The aim here is to find the biaxial strain in the (001) plane at which the volume per atom of Ba3Ti2SnO9 (Cmmm) reaches 13.21 Å³ within 0.03 Å³, using PBE calculations in GPAW 26.7.0. Runs are available at -3, -2, -1 and 0 % and at no other settings, which means the setting in question can only be one of these.

The first run, at -1 %, gives 13.39 Å³.

It is known that stretching a crystal usually gives it more volume. With the current value too high, this pointed the search toward -3 %, and the run there gave 13.06 Å³.

From a straight line through the last two runs, the target should be reached at about -2.1 %. The next run is therefore made at -2 %, the nearest setting available, and gives 13.23 Å³.

The target of 13.21 Å³ is reached at -2 %, which gives 13.23 Å³, after three runs.